### A target density among crystals of three elements

The search covers 11 crystals of three elements. Target: a density of 6.542 g/cm³, within 0.200 g/cm³. Each candidate is calculated in turn, with rev-vdW-DF2 in VASP. Below, each candidate appears with its known mean atomic mass.

| candidate | structure | mean atomic mass (u) |
|---|---|---|
| PdWO4 | Cmmm | 59.04 |
| GaInTe2 | I4cm | 109.94 |
| W2Se3S | C2/m | 106.11 |
| TaPtS4 | P2/m | 84.05 |
| ZnSnO3 | R-3 | 46.42 |
| B2SeC | P3m1 | 28.15 |
| CrClO | P2/c | 34.48 |
| Cr2SbP2 | P6_3/mmc | 57.54 |
| VPbO3 | P4mm | 61.23 |
| ZnPS3 | C2/m | 38.51 |
| Sn3SO6 | Cmcm | 48.42 |

Earlier results for crystals of three elements show a trend. Those with a higher mean atomic mass mostly have a higher density. This guides the choice. The search starts with ZnPS3. The result is 3.230 g/cm³. That is too low. The next candidate has a higher mean atomic mass: TaPtS4, at 84.05 u. It gives 7.069 g/cm³. The value lies above the target. A candidate with a lower mean atomic mass is needed. VPbO3, at 61.23 u, gives 7.533 g/cm³. The rule of thumb fails for VPbO3. The result moved away from the target. The mean atomic mass is only a partial guide. Since the value exceeds the target, the next candidate is ZnSnO3, whose mean atomic mass is lower at 46.42 u. Its result is 6.603 g/cm³. The result matches 6.542 g/cm³. This crystal is the answer.